The aim here is to find the pressure at which BaSe (rock salt) has a volume per atom of 34.72 Å³, within 0.08 Å³. The volume per atom was calculated with PBE+D3(BJ) in Quantum ESPRESSO 7.5. Only the settings 0, 0.5, 1 and 1.5 GPa are accessible in these calculations.

A first run at 0 GPa gives 35.80 Å³. At this point the value is too high. It is known that pressure lowers the volume per atom. Following this, we chose 1 GPa, which gives 34.93 Å³.

The last step went in the right direction but not far enough, so the next run goes further, to 1.5 GPa. It gives 34.54 Å³. The target of 34.72 Å³ lies between the results for the neighbouring settings 1 GPa and 1.5 GPa, but neither result is within the tolerance. The closest is 1.5 GPa, with 34.54 Å³. A straight line between the two results reaches the target at about 1.27 GPa.

For reference, every run discussed so far is collected in the following table in the order it was made.

| pressure (GPa) | volume per atom (Å³) |
|---|---|
| 0 | 35.80 |
| 1 | 34.93 |
| 1.5 | 34.54 |